This entry searches 16 crystals of two elements for one with a band gap of 5.961 eV, within 0.100 eV. Each candidate is calculated in turn with LDA+U in SIESTA.

Below is the mean atomic mass of each candidate, known beforehand.

| candidate | mean atomic mass (u) |
|---|---|
| NiF2 (rutile) | 32.2 |
| TiO2 (C2/m) | 26.6 |
| FeF2 (rutile) | 31.3 |
| NiO (rock salt) | 37.3 |
| TiO2 (P4_2/mnm) | 26.6 |
| TiO2 (rutile) | 26.6 |
| MnO (R-3m) | 35.5 |
| ZnF2 (rutile) | 34.5 |
| MnF2 (rutile) | 31.0 |
| TiO2 (Pbcn) | 26.6 |
| TiO2 (fluorite) | 26.6 |
| SnO2 (Pbcn) | 50.2 |
| SiO2 (Pbcn) | 20.0 |
| SnO2 (rutile) | 50.2 |
| TiO2 (I4_1/amd) | 26.6 |
| MoO3 (Ama2) | 36.0 |

Among crystals of two elements, a higher mean atomic mass has mostly gone with a smaller band gap in earlier results. That is a useful guide for picking the next candidate.

1. The first candidate is ZnF2, and its band gap comes out as 3.898 eV.
2. To bring the value up, a crystal with a lower mean atomic mass is needed. SiO2, with a mean atomic mass of 20.0 u, gives 5.964 eV.

That is close enough to 5.961 eV, which makes this the crystal the search was after.